Among 14 films that contain zinc, the aim is to find a crystal with an ionisation energy of 6.0 eV, within 0.1 eV. Each candidate is calculated in turn, using HSE06@PBE in GPAW. The structures used here were relaxed beforehand with PBE, a separate method from the one used for the properties.

The following table gives the band gap of the candidates, taken from calculations made earlier.

```
candidate          crystal structure                    film  band gap (eV)
Zn6Se5S(010)                      Cm                  18.1 Å            2.5
Ca2Zn2SeS3(11-20)               P3m1                   4.2 Å            3.7
Zn4S3O(10-10)                      –  13 Å, O at the surface            2.7
MgZn2CdO4(11-20)                P3m1                   6.7 Å            2.8
Zn2TeSe(11-20)                  P3m1                   8.4 Å            2.6
Zn3TeSeS(010)                     Cm                   8.2 Å            2.9
BaZnPF(100)                   P4/nmm                   6.3 Å            1.5
ZnCdHgTe3(010)                     –  9 Å, Te at the surface            1.7
ZnS(10-10)                    P6_3mc                   6.7 Å            3.3
ZnSiN2(11-20)                   P3m1                  13.8 Å            2.3
ZnCl2(110)                     I-42d                   6.2 Å            5.3
Zn3CdHg2Se6(010)                  Cm                  12.7 Å            1.6
MgZn3Se2S2(11-20)               P3m1                  10.0 Å            3.1
YZnAsO(100)                   P4/nmm                   5.9 Å            1.0
```

For films that contain zinc, a larger band gap has mostly been found together with a higher ionisation energy in earlier results. The search uses this to decide which candidate to calculate next.

The first candidate is YZnAsO(100), whose ionisation energy comes out as 3.9 eV.

The result falls short of the target, so the search moves to Zn3TeSeS(010), whose band gap of 2.9 eV is larger. It gives 6.3 eV.

A linear estimate based on the last two results points to a band gap of about 2.7 eV, so Zn4S3O(10-10), whose band gap of 2.7 eV is nearest among those left, is calculated next. It gives 6.4 eV.

Contrary to the rule of thumb, Zn4S3O(10-10) lands further from the target, so the band gap cannot be the only factor. The search goes on. Since the result lies above the target, a crystal with a smaller band gap is taken next: ZnSiN2(11-20), at 2.3 eV, which gives 6.0 eV.

With this value the crystal meets the requirement, and no further candidates need to be calculated.